**Density of crystals that contain tungsten: screening for a target value**

A crystal with a density of 16.421 g/cm³ (tolerance 0.400 g/cm³) is sought among 13 crystals that contain tungsten. Each candidate is calculated in turn, using PET-MAD-S 1.6 in UPET. For every candidate the mean atomic mass is known beforehand. It is given below.

| candidate | mean atomic mass (u) |
|---|---|
| WAs (I4_1md) | 129 |
| HfTaW2N4 (Cm) | 98 |
| Ta2VW3 (Cmmm) | 161 |
| WSn2O5 (C2/m) | 63 |
| HfWO4 (I-4m2) | 71 |
| AlWN2 (P6_3/mmc) | 60 |
| Ti2NbRu4W (Pmmm) | 97 |
| Na2WS4 (spinel) | 51 |
| HfWSiC (R3m) | 101 |
| W5Si2Ge (Ima2) | 131 |
| Al5AuW2 (P4/mmm) | 87 |
| WPb3S6 (Fm-3m) | 100 |
| TiCu2WO6 (R-3) | 45 |

The selection was guided by earlier results for crystals that contain tungsten, according to which those with a higher mean atomic mass mostly have a higher density. Starting with TiCu2WO6, a density of 7.264 g/cm³ is obtained. Since the result is too low, WAs follows, its mean atomic mass being higher at 129 u. It gives 13.250 g/cm³. This is too low, so a crystal with a higher mean atomic mass is taken next: Ta2VW3, with 161 u. It gives 16.509 g/cm³. With this result the search ends, since this crystal is the one being looked for.